Among 11 crystals that contain lanthanum, one is to be found whose shear modulus equals 68 GPa within a tolerance of 3 GPa. The candidates are calculated one after another, with PBEsol in VASP 6.6.1.

The following values of the mean nearest-neighbour distance are available from earlier calculations.

```
candidate,mean nearest-neighbour distance (Å)
SrLa3 (Cu3Au type),3.746
LaPd (Cmcm),3.004
La2BrCl5 (Pm),2.926
LaYSi2O7 (C2),1.758
LaNbO4 (C2/c),1.974
LaAs (rock salt),3.055
LaCo2Si2 (I4/mmm),2.436
LaI3 (P6_3/m),3.273
La2Br5Cl (Pm),3.021
LaMg2Te3F (P-6m2),2.797
LaAlO3 (cubic perovskite),2.042
```

The selection is guided by earlier results for crystals that contain lanthanum, in which a larger mean nearest-neighbour distance mostly accompanies a lower shear modulus.

1. The first candidate chosen is LaMg2Te3F. Its shear modulus is calculated as 31 GPa.
2. The value lies below the target. A candidate with a smaller mean nearest-neighbour distance is therefore needed, and LaAlO3, with 2.042 Å, is calculated, giving 141 GPa.
3. Drawing a straight line through the two most recent results places the target near a mean nearest-neighbour distance of 2.543 Å. The candidate closest to this is LaCo2Si2 (2.436 Å), which yields 79 GPa.

On the basis of the results obtained and the rule used to guide the search, the required crystal is expected to have a mean nearest-neighbour distance between 2.436 Å and 2.797 Å. None of the candidates not yet calculated falls within this interval. The closest value found is that of LaCo2Si2, 79 GPa, and the search is therefore ended after three runs.